### Setting the lattice parameter a of PbSe (rock salt) by adjusting the pressure

Using PET-OMAD-S in UPET 0.3.1, we look for the pressure that brings the lattice parameter a of PbSe (rock salt) to 5.906 Å, within 0.010 Å. The set of possible runs is fixed: 0, 2, 4 and 6 GPa.

A first calculation at 0 GPa yields 6.104 Å.

So far the result is too high, and we know that pressure usually shortens the lattice parameters. That points to 2 GPa as the next setting. It gives 6.026 Å.

On a straight line through the two most recent points, the target would be met at about 5.1 GPa. The closest available setting, 6 GPa, gives 5.905 Å.

This meets the target of 5.906 Å within the tolerance, so no further runs are needed.

The table below lists every run described above, in the order they were carried out.

```
pressure (GPa),a (Å)
0,6.104
2,6.026
6,5.905
```